One candidate at a time, PBE runs in VASP look for a crystal among 11 point defects in crystals that contain nitrogen with a defect formation energy of 3.9 eV, within 0.2 eV. Earlier calculations give the outward shift of the neighbours of each candidate:

```
candidate	crystal structure	defect	mean outward shift of neighbours (Å)
Ti2BrN2Cl	–	Cl-on-Br antisite, sheet, cell of 24 atoms	0.0
YAl2GaN4	P3m1	N vacancy (next to 1 Al), cell of 31 atoms	0.0
ZnSiN2	P3m1	Zn vacancy, cell of 35 atoms	0.0
Zr2AlN	P6_3/mmc	N vacancy, cell of 31 atoms	0.1
In4AsN3	P-43m	As vacancy, cell of 31 atoms	-0.3
Hf4C3N	Pm-3m	C-on-N antisite, cell of 32 atoms	0.0
Sc6GaIn2N9	P-31m	N vacancy (site 3 of 3), cell of 35 atoms	0.1
Sc4AlN5	C2/m	N vacancy (next to 2 Al and 4 Sc), cell of 29 atoms	0.1
Hf3Si3N8	R3	Si vacancy, cell of 27 atoms	0.5
Sc3AlInN5	R3m	N vacancy (site 5 of 5), cell of 29 atoms	0.1
Nb2WCN2	P3m1	N vacancy (next to 3 Nb and 3 W), cell of 23 atoms	0.0
```

The choice is guided by earlier results for point defects in crystals that contain nitrogen: a larger outward shift of the neighbours has mostly come with a higher defect formation energy.

The first candidate, the Cl-on-Br antisite in Ti2BrN2Cl, gives −0.4 eV. Since the result falls short of the target, the next candidate is chosen with a larger outward shift of the neighbours. This is the Si vacancy in Hf3Si3N8, with an outward shift of the neighbours of 0.5 Å, and its calculation yields 7.2 eV. The result is too high. Next comes the N vacancy in Sc6GaIn2N9, whose outward shift of the neighbours is smaller (0.1 Å). It gives 3.7 eV. This is the crystal that was wanted, and the search ends.